This part of the report searches 15 crystals that contain aluminium for one with a minimum direct gap of 4.739 eV, within 0.200 eV, and the minimum direct gap of each candidate is calculated in turn with G0W0@PBE in VASP. Before these calculations, the structures of the crystals had been relaxed with a different method, r2SCAN. The following table gives the mean atomic mass of each candidate, which was known before the search.

| candidate | structure | mean atomic mass (u) |
|---|---|---|
| AlGa2InSb4 | Pmm2 | 96.04 |
| ZnAl2SnN4 | Pm | 36.76 |
| YAl3O6 | R3 | 26.58 |
| ScAlO3 | I4/mcm | 23.99 |
| AlIn2Sb3 | Imm2 | 103.65 |
| LaYScAlO6 | R3 | 39.57 |
| AlGa2AsP2 | P3m1 | 50.55 |
| CaTiAl2O6 | R32 | 23.79 |
| AlGaInAs3 | P3m1 | 72.72 |
| Al2Ga3InAs6 | P3m1 | 68.96 |
| CaHfAl2O6 | P4/mmm | 36.85 |
| Al2Ga3InP6 | P3m1 | 46.98 |
| AlIn3As2P2 | Pmm2 | 72.90 |
| Al3InO6 | R-3 | 29.18 |
| AlGa2N3 | R3 | 34.74 |

Earlier results for crystals that contain aluminium show that those with a higher mean atomic mass mostly have a smaller minimum direct gap, and this trend was used to guide the choice of candidates.

The search begins with AlGa2AsP2, for which the calculation gives 2.157 eV. As this is too low, a crystal with a lower mean atomic mass was needed, so ScAlO3 (mean atomic mass of 23.99 u) came next and gave 4.843 eV. That is within the tolerance, which identifies this crystal as the one being searched for.